The task is to find, among 11 films with (11-20) faces, one with an ionisation energy of 5.575 eV within 0.100 eV. Candidates are calculated one by one with LDA in GPAW 26.7.0. All structures come from an earlier relaxation with PBE. Earlier calculations give the band gap of each candidate:

| candidate | crystal structure | film | band gap (eV) |
|---|---|---|---|
| GaInSbP(11-20) | R3m | 8.6 Å | 0.832 |
| AlGaSbAs(11-20) | P3m1 | 8.5 Å | 1.048 |
| NaInF4(11-20) | R-3m | 7.8 Å | 3.924 |
| Al2PN(11-20) | R3m | 5.2 Å | 0.745 |
| Ga3SbAs2(11-20) | P3m1 | 10.4 Å | 0.597 |
| Si3GeSn2C4(11-20) | P3m1 | 3.4 Å | 0.829 |
| In3SbP2(11-20) | P3m1 | 6.6 Å | 0.532 |
| Al2O3(11-20) | R-3 | 9.7 Å | 3.566 |
| CdPbTeSe(11-20) | R3m | 4.4 Å | 1.942 |
| In2AsP(11-20) | R3m | 8.6 Å | 0.962 |
| ZnS(11-20) | wurtzite | 3.8 Å | 2.964 |

For films with (11-20) faces, earlier results link a larger band gap to a higher ionisation energy in most cases. The choice of the next candidate follows this trend.

First comes NaInF4(11-20). Its ionisation energy is 8.457 eV.

The result is too high. A crystal with a smaller band gap follows, In2AsP(11-20) at 0.962 eV, and gives 5.194 eV.

A linear estimate from the last two results points to a band gap of about 1.308 eV. The closest remaining candidate is AlGaSbAs(11-20), at 1.048 eV, which gives 5.285 eV.

The result is too low. A crystal with a larger band gap follows, CdPbTeSe(11-20) at 1.942 eV, and gives 5.355 eV.

This is too low, so the next candidate has a larger band gap: ZnS(11-20), at 2.964 eV. It gives 6.559 eV.

The search ends without a match. From the results so far and the rule that guided the search, the wanted crystal should have a band gap between 1.942 eV and 2.964 eV, yet no untried candidate falls in that range. The closest result was 5.355 eV, for CdPbTeSe(11-20).